The target is a transverse speed of sound of 5.42 km/s, within 0.10 km/s, among 11 crystals of space group P-43m. Each candidate's transverse speed of sound is calculated in turn with SevenNet-l3i5 in SevenNet.

The volume per atom for each candidate, from earlier calculations:

| candidate | volume per atom (Å³) |
|---|---|
| SiSn3C4 | 14.714 |
| MnBe3Se4 | 19.672 |
| AlB3P4 | 12.938 |
| V4Co4SiGe3 | 13.980 |
| Pt4Si3Ge5 | 17.337 |
| Al3BP4 | 17.736 |
| GaIn3N4 | 14.933 |
| Sc3GaN4 | 13.959 |
| Na3CaBiSe4 | 32.931 |
| Ga3InSb4 | 31.316 |
| Y3GaN4 | 16.766 |

In earlier results for crystals of space group P-43m, the transverse speed of sound was mostly lower where the volume per atom was larger. I took this as the guide for the search.

V4Co4SiGe3 comes first. The calculation gives 2.09 km/s. The value is too low, so a smaller volume per atom is needed. AlB3P4, at 12.938 Å³, gives 5.39 km/s. So this crystal is the one that was wanted, and no further candidates need to be checked.